### Picking a crystal from the crystals of three elements by its band gap

Using PBE in ABINIT, I compute the band gap of one candidate after another among 12 crystals of three elements until one is at 2.60 eV to within 0.10 eV. Here is the mean nearest-neighbour distance of each candidate, as known from earlier work:

```
candidate     structure  mean nearest-neighbour distance (Å)
HfGeO4            I-4m2                                1.943
TiNF       half-Heusler                                2.133
ZnPbTe2           P-4m2                                2.828
AlBAs2            P-4m2                                2.235
NaClO4             Cmcm                                1.631
ZrTiSi4            Amm2                                2.544
Ti2N2O           Cmc2_1                                1.857
LiGaO2           Pna2_1                                1.899
HfIn3N4           Pm-3m                                2.360
Al3Ni2Rh         P4/mmm                                2.528
YCuO2              R-3m                                1.946
CsNbO3             P4mm                                2.129
```

Earlier results for crystals of three elements show that those with a larger mean nearest-neighbour distance mostly have a smaller band gap. I use this to choose the next candidate.

Candidate 1 is CsNbO3. Result: 1.61 eV.

To bring the value up I chose HfGeO4, whose mean nearest-neighbour distance of 1.943 Å is smaller. Its result is 2.80 eV.

By a straight line through the last two points, the target lies at a mean nearest-neighbour distance of about 1.974 Å. Of the candidates left, YCuO2 is closest with 1.946 Å. It gives 2.65 eV.

Close enough to 2.60 eV. This is the one.